We search 13 crystals of space group Pm-3n for a volume per atom of 12.224 Å³, with a tolerance of 0.300 Å³, calculating one candidate at a time with MACE-MPA-0 in MACE.

For every candidate, the mean atomic mass is already known and is given in the following table.

```json
[
  {"candidate": "Cr3Ge", "mean atomic mass (u)": 57.15},
  {"candidate": "Nb3Ge", "mean atomic mass (u)": 87.84},
  {"candidate": "TaNb3", "mean atomic mass (u)": 114.92},
  {"candidate": "V3Co", "mean atomic mass (u)": 52.94},
  {"candidate": "Nb3Sn", "mean atomic mass (u)": 99.36},
  {"candidate": "MgO", "mean atomic mass (u)": 20.15},
  {"candidate": "Ti3Au", "mean atomic mass (u)": 85.14},
  {"candidate": "Ta3Sn", "mean atomic mass (u)": 165.39},
  {"candidate": "Ta3Pd", "mean atomic mass (u)": 162.32},
  {"candidate": "Re3Si", "mean atomic mass (u)": 146.68},
  {"candidate": "Ta3Ge", "mean atomic mass (u)": 153.87},
  {"candidate": "V3Ge", "mean atomic mass (u)": 56.36},
  {"candidate": "Mo3Ge", "mean atomic mass (u)": 90.12}
]
```

Earlier results for crystals of space group Pm-3n show that those with a higher mean atomic mass mostly have a larger volume per atom, and we use this to guide the choice. The search begins with V3Ge, for which the result is 13.146 Å³. Since the value is too high, we try V3Co, whose mean atomic mass is lower at 52.94 u. The result is 12.366 Å³. The target of 12.224 Å³ is met within the tolerance, so this is the crystal we wanted.